# How the mean nearest-neighbour distance of VW2Si6 (Immm) responds to thickness of a film with (001) faces

The target is a mean nearest-neighbour distance of 2.5519 Å for VW2Si6 (Immm), with a tolerance of 0.0010 Å. The setting varied is the thickness of a film with (001) faces. Each run uses PBEsol in GPAW 26.7.0. Calculations could be carried out at 4.8, 9.5, 14.3 and 19 Å and at no other settings.

The first run, at 14.3 Å, gives 2.5470 Å. The result is below the target. With only one point, the direction is unknown. A run at 9.5 Å gives 2.5369 Å. That step led away from the target. So the next setting is 19 Å, in the opposite direction. The result is 2.5520 Å. With 2.5520 Å at 19 Å, the target is met. Three runs were needed in all.